## Searching crystals of two elements for a chosen minimum direct gap

The question: which of 14 crystals of two elements has a minimum direct gap of 1.809 eV, within 0.200 eV? The minimum direct gap is calculated with SCAN in GPAW 26.7.0, for one candidate at a time. The structures were relaxed beforehand with PBEsol.

We start from the mean atomic mass, which is known for all candidates:

| candidate | structure | mean atomic mass (u) |
|---|---|---|
| SiO2 | P6_222 | 20.0 |
| SiO2 | P3_221 | 20.0 |
| SiGe | P3m1 | 50.4 |
| SiO2 | fluorite | 20.0 |
| AlP | zinc blende | 29.0 |
| RuGe | zinc blende | 86.8 |
| SiC | zinc blende | 20.0 |
| SnC | wurtzite | 65.4 |
| GeO2 | P3_121 | 34.9 |
| BaS3 | P-42_1m | 58.4 |
| ZnS | P6_3mc | 48.7 |
| SiO2 | Ima2 | 20.0 |
| NaS | P6_3/mmc | 27.5 |
| SiO2 | I-42d | 20.0 |

Among crystals of two elements, a higher mean atomic mass mostly goes with a smaller minimum direct gap. We use this to choose the next candidate.

1. First up is GeO2, with a result of 4.051 eV.
2. A higher mean atomic mass should bring the value down. So we try BaS3, at 58.4 u. The result is 1.755 eV.

That is the crystal we wanted. It took two runs.